### The strain along [111] under uniaxial stress at which CaSn3 (Cu3Au type) reaches a given volume per atom

For CaSn3 (Cu3Au type), which strain along [111] under uniaxial stress gives a volume per atom of 27.06 Å³, within 0.03 Å³? Each run is a PET-OMat-S calculation in UPET 0.3.1. The set of possible settings is fixed. It consists of -2.4, -1.2, 0, +1.2 and +2.4 %.

A first calculation at 0 % yields 27.19 Å³.

Because stretching a crystal usually gives it more volume and the current value is too high, the next setting to try is −1.2 %. This yields 27.06 Å³. The result is close enough to the target 27.06 Å³. No further run is needed.